I looked for the number of layers at which the electron affinity of SnO (P4/nmm) comes to 3.94 eV, within 0.08 eV, using rVV10 in VASP. The crystal structures had been relaxed with PBE+D3(BJ) before these calculations. Settings other than 1, 2, 3 and 5 layers cannot be run.

At 2 layers, the first run gives 3.67 eV.

Since the result is too low and a single run shows no direction, I ran 5 layers next. It gives 4.17 eV.

The results at 2 layers and 5 layers bracket the target. At 3 layers, between them, the value is 3.98 eV.

This lies within the tolerance of the target, which ends the search.

The table lists every run from the steps above, in order.

```
layers  electron affinity (eV)
2                         3.67
5                         4.17
3                         3.98
```